At which biaxial strain in the (100) plane does the density of Sn (I4_1/amd) reach 7.57 g/cm³, within 0.01 g/cm³? Calculations with LDA in CP2K 2026.2 answer this. Only a discrete set of settings can be examined here, namely -0.8, 0, +0.8 and +1.6 %.

The first run, at +1.6 %, gives 7.48 g/cm³. The value so far is too low. Since stretching a crystal usually lowers its density, the next setting lies on the side that corrects this, and it is +0.8 %. It gives 7.52 g/cm³. A straight line through the last two points meets the target at about -0.20 %. The nearest available setting, 0 %, yields 7.57 g/cm³. The target of 7.57 g/cm³ is thus met within the tolerance, and the search ends.

Taken together, the runs just described form the sequence shown in the table below.

```json
[
  {"strain (%)": 1.6, "density (g/cm³)": 7.48},
  {"strain (%)": 0.8, "density (g/cm³)": 7.52},
  {"strain (%)": 0, "density (g/cm³)": 7.57}
]
```